# Finding the strain along [1-100] under uniaxial stress that gives GeBi2Te4 (R-3m) a chosen band gap

The task is to find the strain along [1-100] under uniaxial stress at which GeBi2Te4 (R-3m) has a band gap of 0.956 eV, to within 0.010 eV. The calculations use HSE06 in the unnamed code. These calculations start from structures that had already been relaxed with r2SCAN+rVV10. Only the following settings are available for runs: -3.6, -2.4, -1.2 and 0 %.

At −3.6 %, the starting point, the result is 0.821 eV. An initial calculation at the limit of the range gave a value below the target. Only settings in one direction are therefore left, and −1.2 % follows with 1.020 eV. From a straight line through the last two points we estimate −2.0 %. The closest setting available is −2.4 %, giving 0.949 eV. We have reached the target of 0.956 eV within the tolerance, which ends the search.